At what pressure does ScAg4 (I4/m) have a lattice parameter c of 4.0326 Å, within 0.0040 Å? This is determined by calculation, using PBEsol in SIESTA. The settings that can be calculated are 0, 2, 4, 6 and 8 GPa. Values in between cannot be run.

At 8 GPa the result is 3.9475 Å. The value so far is too low. Since pressure usually shortens the lattice parameters, the next setting is 4 GPa, on the side this indicates. It gives 3.9928 Å. A straight line through the last two runs reaches the target at about 0.5 GPa. The nearest available setting is 0 GPa, which gives 4.0317 Å. The value falls within tolerance, which concludes the search after three runs.